Finding the biaxial strain in the (001) plane at which WSi2 (I4/mmm) has the density we want

The goal is a density of 9.743 g/cm³ for WSi2 (I4/mmm), within 0.020 g/cm³. We look for the biaxial strain in the (001) plane that gives it. The runs use SevenNet-l3i5 in SevenNet 0.13.0. Nothing between the listed points is computed. The available settings are -2.25, -1.5, -0.75 and 0 %.

The search begins at −2.25 %, which gives 10.059 g/cm³. Right now we are too high. From physics, stretching a crystal usually lowers its density. So the next run should use −1.5 %. That run gives 9.937 g/cm³. From a straight line through the last two runs, the target sits at roughly −0.31 %. Running at 0 %, the closest option, gives 9.700 g/cm³. Now the target is caught between −1.5 % and 0 %. We run at −0.75 %. The result is 9.818 g/cm³. The target 9.743 g/cm³ lies between the results for −0.75 % and 0 %. These two are neighbours among the settings. Neither result is within the tolerance. The closest is 0 %, with 9.700 g/cm³. A straight line between the two results reaches the target at about −0.27 %.